## Searching among crystals of space group P4/mmm that contain nitrogen for a wanted bulk modulus

This section searches 9 crystals of space group P4/mmm that contain nitrogen for one with a bulk modulus of 200 GPa. A deviation of 4 GPa is allowed. Each candidate is calculated separately with PBE in VASP. Earlier calculations provide the volume per atom of all candidates. These values are listed below.

| candidate | volume per atom (Å³) |
|---|---|
| YAlN2 | 12.246 |
| YGaN2 | 12.873 |
| ZrHfN2 | 11.896 |
| YInN2 | 14.037 |
| LuYN2 | 14.091 |
| Li2PbSbN | 18.293 |
| Mn6Ga2CN | 10.895 |
| TiTaCN | 10.465 |
| HfSiN2 | 11.207 |

Among crystals of space group P4/mmm that contain nitrogen, a larger volume per atom mostly goes with a lower bulk modulus. This is known from earlier results. It helps us choose the next candidate.

The search begins with Li2PbSbN. Its bulk modulus is 54 GPa.

This is too low. The next choice is YGaN2, which has a smaller volume per atom of 12.873 Å³. Its result is 153 GPa.

The result falls short of the target. The next crystal needs a smaller volume per atom. HfSiN2 fits this with 11.207 Å³. Its result is 199 GPa.

The target of 200 GPa is met within the tolerance. The search over crystals took three runs.